Which of 11 crystals of space group Fm-3m has a net spin moment per atom of 0.30 μB, within 0.02 μB? We calculated the net spin moment per atom with WC in FLEUR MaX-R8.1, one candidate at a time. All structures were first relaxed with PBE. We list below the density of states near the Fermi level of each candidate. The values come from earlier calculations.

\begin{tabular}{lr}
\hline
candidate & DOS within 0.2 eV of the Fermi level (states/eV per atom) \\
\hline
Mg7Ti & 0.6 \\
Ba2CaOsO6 & 0.5 \\
Ni7Pd & 1.7 \\
Ba2ZnOsO6 & 0.5 \\
Sr2ZnReO6 & 0.4 \\
CoCu3 & 1.5 \\
Ba2LaIrO6 & 0.4 \\
Ba2TaRuO6 & 0.4 \\
Mg7V & 0.8 \\
CoPb2TeO6 & 0.7 \\
Ni7Cu & 1.4 \\
\hline
\end{tabular}

The choice of candidates followed a trend from earlier results for crystals of space group Fm-3m. In these, the density of states near the Fermi level and the net spin moment per atom mostly rise together.

The first calculation, for Ni7Pd, gives 0.61 μB. To lower the result, we chose Mg7V, whose density of states near the Fermi level is lower (0.8 states/eV per atom). This gives 0.34 μB. A straight line through the last two results points to a density of states near the Fermi level near 0.7 states/eV per atom. The nearest candidate left is CoPb2TeO6 (0.7 states/eV per atom), and it gives 0.30 μB. The result is within the tolerance, so the search ends with this crystal after three runs.